Our task is to locate the biaxial strain in the (100) plane that brings the density of Ta2WCN2 (Amm2) to 14.52 g/cm³, within 0.03 g/cm³, by means of PET-MAD-S 1.6 calculations in UPET 0.3.1. Calculations are available only at the following settings: 0, +0.8, +1.6 and +2.4 %.

We begin at 0 %, which yields 15.12 g/cm³. As the value found so far is too high and stretching a crystal usually lowers its density, the search continues with +0.8 %. The result at this setting is 14.91 g/cm³. A straight line through the last two runs reaches the target at about +2.29 %. The nearest available setting is +2.4 %, which gives 14.52 g/cm³. The result is within the tolerance, so the target of 14.52 g/cm³ is met and no further runs are needed.